This search looks for the pressure at which Ge9Sn (Imm2) reaches a density of 5.290 g/cm³, within 0.020 g/cm³. I ran the calculations with PBE+D3 in CP2K. Only the settings 0, 2, 4 and 6 GPa are open to me for calculations.

Starting point: 0 GPa, result 5.120 g/cm³. The last value was too low. Because pressure raises the density, I chose 4 GPa for the next run, and it gave 5.452 g/cm³. From a straight line through the last two runs I expected the target near 2.0 GPa. The run at 2 GPa, the nearest setting, gave 5.295 g/cm³. At 2 GPa I obtained 5.295 g/cm³, which meets the target. In total I needed three runs.